### Crystals that contain indium screened by formation energy

Which of 10 crystals that contain indium has a formation energy of −0.4016 eV/atom, within 0.0700 eV/atom? We calculate the formation energy with SevenNet-l3i5 in SevenNet, one candidate at a time.

From earlier calculations we already know the volume per atom of every candidate, as the following table shows.

| candidate | structure | volume per atom (Å³) |
|---|---|---|
| Mg2Ga3InO8 | R-3m | 11.41 |
| ZnAlInO4 | Imma | 11.52 |
| Ga4InP5 | Imm2 | 21.88 |
| TaInO4 | Cmc2_1 | 13.74 |
| AlGaIn4As5P | Cm | 27.05 |
| YSc3AlInN6 | Pmm2 | 11.99 |
| AlGaIn2P4 | R3m | 23.54 |
| Lu3In2N5 | C2/m | 13.24 |
| YScIn2N4 | P1 | 13.12 |
| Sc2GaInS6 | R3 | 21.17 |

The choice is guided by earlier results for crystals that contain indium, in which a larger volume per atom mostly goes with a higher formation energy. The search begins with AlGaIn4As5P, for which the formation energy is −0.2962 eV/atom. Because the last result is too high, the next choice is AlGaIn2P4, a crystal with a smaller volume per atom (23.54 Å³). It gives −0.3475 eV/atom. With this result inside the tolerance, the search stops here, after two runs.